Matching a chosen Fermi velocity within crystals of three elements

This search goes through 11 crystals of three elements one at a time, calculating the Fermi velocity with LDA (VWN)+SOC in FLEUR, until one reaches 4.607 ×10⁵ m/s within 0.200 ×10⁵ m/s. The geometries used here come from an earlier relaxation with PBEsol. The mean atomic mass is available for all the candidates, as follows.

| candidate | structure | mean atomic mass (u) |
|---|---|---|
| ScGaAg2 | Heusler | 83 |
| Al2BiP | R-3m | 73 |
| TiNi2Sn | Heusler | 71 |
| CdSnTe2 | P4/mmm | 122 |
| ScAlAg2 | Heusler | 72 |
| CdSnSe2 | P4/mmm | 97 |
| ZrInNi2 | Heusler | 81 |
| ScInAg2 | Heusler | 94 |
| NbMoN2 | Pmm2 | 54 |
| MgScAg2 | Heusler | 71 |
| ZrInCu2 | Heusler | 83 |

As a guide: in earlier results for crystals of three elements, a higher mean atomic mass usually came with a higher Fermi velocity. A first run on ScAlAg2 returns a Fermi velocity of 5.967 ×10⁵ m/s. Since that is too high, NbMoN2 is run next for its lower mean atomic mass (54 u). It gives 4.544 ×10⁵ m/s. This crystal is the one sought, and the search ends.